Locating the share of V replaced by Nb at which V3WO8 (Pmmm) attains a given density

The share of V replaced by Nb at which the density of V3WO8 (Pmmm) attains 6.51 g/cm³, within 0.06 g/cm³, was located by means of PBE calculations in VASP 6.6.1. Runs are available at 0, 33.3, 66.7 and 100 % and at no other settings.

The search started at 33.3 %, where the value obtained was 6.33 g/cm³.

With the value too low and only one run available, the direction was uncertain, so a second calculation was carried out at 0 %. It gave 6.15 g/cm³.

A straight line through the last two points reaches the target at about 67 %. The nearest available setting is 66.7 %, which gave 6.61 g/cm³.

Although the target of 6.51 g/cm³ is bracketed by the results for 33.3 % and 66.7 %, two neighbouring settings, neither lies within the tolerance, so the search stops without a match. The closest result is 6.61 g/cm³, obtained with 66.7 %. Interpolating linearly, the target would be reached at roughly 55 %.

For reference, the runs described above are summarised below in chronological order.

\begin{tabular}{lr}
\hline
share replaced (\%) & density (g/cm³) \\
\hline
33.3 & 6.33 \\
0 & 6.15 \\
66.7 & 6.61 \\
\hline
\end{tabular}